**Finding the pressure at which AuSbS2 (C2/m) reaches a target density**

The task is to find the pressure at which AuSbS2 (C2/m) has a density of 7.425 g/cm³, to within 0.020 g/cm³. Calculations with PBE, performed in VASP, provide the answer. The setup permits calculations at 0, 0.5, 1 and 1.5 GPa, and no other values can be chosen.

Starting at 1 GPa, the value comes out as 7.386 g/cm³. The value obtained so far is too low. Since pressure raises the density, the next run uses 1.5 GPa, which gives 7.462 g/cm³. The settings 1 GPa and 1.5 GPa are neighbours, and the target of 7.425 g/cm³ lies between their results, but neither result is within the tolerance. The closer of the two is 1.5 GPa, with 7.462 g/cm³. A straight line between the two results reaches the target at about 1.26 GPa.